Calculations with PBEsol in CP2K were used to find the strain along [010] under uniaxial stress at which WMo3 (Cmmm) has a mean nearest-neighbour distance of 2.6972 Å, within 0.0030 Å. Runs can be performed at -4.5, -3, -1.5 and 0 %, and at no other setting.

The starting point was 0 %, which gave 2.7225 Å. So far the result is too high. It is known that stretching a crystal usually moves its atoms apart. The search therefore moves to -3 %. There the value is 2.6767 Å. Drawing a straight line through the last two results gives about -1.7 % for the target. The closest setting available, -1.5 %, gave 2.6992 Å. This meets the tolerance. In total, the search required three runs.